### Setting the mean nearest-neighbour distance of ZnGeO3 (R-3) with the biaxial strain in the (11-20) plane: a worked example

Our task concerns ZnGeO3 (R-3). We look for the biaxial strain in the (11-20) plane at which its mean nearest-neighbour distance is 1.861 Å, within 0.001 Å. The calculations use rigid-ion Morse and run in LAMMPS 22 Jul 2025. Only the following settings can be chosen for a run: -1.5, 0, +1.5 and +3 %.

At 0 %, the first calculation yields 1.873 Å. The current value is too high. Here the physics helps, since stretching a crystal usually moves its atoms apart. The next setting is therefore -1.5 %. It gives 1.861 Å. This result is within the tolerance. No more runs are needed.